# Strain normal to the plane of AlGaAsP (R3m) as a function of biaxial strain in the (11-20) plane

Problem: find the biaxial strain in the (11-20) plane for which the strain normal to the plane of AlGaAsP (R3m) equals 0.36 % within a tolerance of 0.06 %. Calculations use PET-OMAD-S in UPET. Consider only -1, -0.5, +0.5 and +1 %, since runs at any other setting are not possible here.

The first run, at +1 %, gives −0.60 %.

With the value too low, the next setting is chosen on the side indicated by the fact that a crystal that is stretched in a plane usually gets thinner across it. This is +0.5 %, and the result is −0.31 %.

A straight line through the last two runs reaches the target at about −0.66 %. The nearest available setting is −0.5 %, which gives 0.34 %.

This meets the target of 0.36 % within the tolerance. The search ends after three runs.